Using PBEsol in VASP, we look for the strain along [001] under uniaxial stress that brings the volume per atom of Co3PtSi2Ge2 (Pm) to 12.842 Å³, within 0.008 Å³. You may choose only among -2, -1, 0, +1 and +2 %, since no other settings can be run.

As a starting point, we take 0 %. The result is 12.908 Å³.

At this point the value is too high. It is known that stretching a crystal usually gives it more volume, so the search moves to -1 %. The result there is 12.872 Å³.

The last two runs define a straight line, which crosses the target at about -1.8 %. At -2 %, the nearest available setting, the result is 12.841 Å³.

That is close enough to 12.842 Å³, and no further runs are needed.